The mean nearest-neighbour distance of RuO2 (rutile) was to be brought to 1.8878 Å, within 0.0010 Å, by choice of the thickness of a film with (100) faces. The runs used PBEsol in VASP 6.6.1. The set of settings was fixed in advance at 4.5, 6.7, 8.9 and 11.2 Å, so runs could be made at these values only.

The search began at 8.9 Å, which gave 1.9110 Å. The result exceeded the target, but a single run gave no direction. A second run at 11.2 Å gave 1.9177 Å. The step had led away from the target, and a run on the other side at 6.7 Å gave 1.9070 Å. The last step had gone the right way but not far enough, so the next run was made further on, at 4.5 Å. It gave 1.8879 Å. With this the target was reached within the tolerance. The search took four runs in total.

The runs were made in the following order.

| thickness (Å) | mean nearest-neighbour distance (Å) |
|---|---|
| 8.9 | 1.9110 |
| 11.2 | 1.9177 |
| 6.7 | 1.9070 |
| 4.5 | 1.8879 |